This search went through 11 crystals of two elements to find one with a mean nearest-neighbour distance of 2.70 Å, within 0.04 Å, with the mean nearest-neighbour distance obtained for each candidate in turn from revPBE+D3(BJ) calculations in GPAW. The table below gives the mean atomic mass of every candidate, which was known beforehand.

| candidate | structure | mean atomic mass (u) |
|---|---|---|
| CdTe | NiAs type | 120.00 |
| AlP | wurtzite | 28.98 |
| GaH3 | Fd-3m | 18.19 |
| GaP | wurtzite | 50.35 |
| ZnTe | zinc blende | 96.49 |
| MgO | rock salt | 20.15 |
| SnSe2 | CdI2 type | 92.22 |
| GaBi | zinc blende | 139.35 |
| AlH3 | R-3c | 7.50 |
| GaAs | rock salt | 72.32 |
| CdS | zinc blende | 72.23 |

Earlier results for crystals of two elements showed that those with a higher mean atomic mass mostly had a larger mean nearest-neighbour distance, and this guided the choice of candidates.

1. The search began with GaAs. Its mean nearest-neighbour distance was calculated as 2.64 Å.
2. That was too low, so a crystal with a higher mean atomic mass came next: SnSe2, whose mean atomic mass was 92.22 u. It gave 2.72 Å.

This was the crystal in question, found after two runs.